We determine the share of Ge replaced by Si for which the longitudinal speed of sound of Ge (diamond) equals 4.521 km/s within 0.200 km/s, and we do so by running PET-MAD-S 1.6 calculations in UPET 0.3.1. Our runs are limited to the settings 0, 37.5, 50, 87.5 and 100 %.

The first run, at 50 %, gives 6.014 km/s. The value lies above the target. Since a single run does not tell us the direction, we try 87.5 % next and obtain 7.581 km/s.

A straight line through the last two runs reaches the target at about 14 %. The nearest available setting is 0 %, which gives 4.537 km/s. This meets the target of 4.521 km/s within the tolerance, and the search finishes after three runs.